### Biaxial strain in the (001) plane required for a given mean nearest-neighbour distance of TaNbP2 (Pc)

Target: a mean nearest-neighbour distance of 2.523 Å for TaNbP2 (Pc), within 0.001 Å. Variable: biaxial strain in the (001) plane. Method: PBEsol in GPAW. Runs are possible only at the following settings: -1.5, -0.75, 0, +0.75 and +1.5 %.

The search starts at +0.75 %, which gives 2.518 Å.

+1.5 % is chosen next because the value so far is too low and stretching a crystal usually moves its atoms apart. It gives 2.523 Å. The result matches 2.523 Å within the tolerance. The search ends here.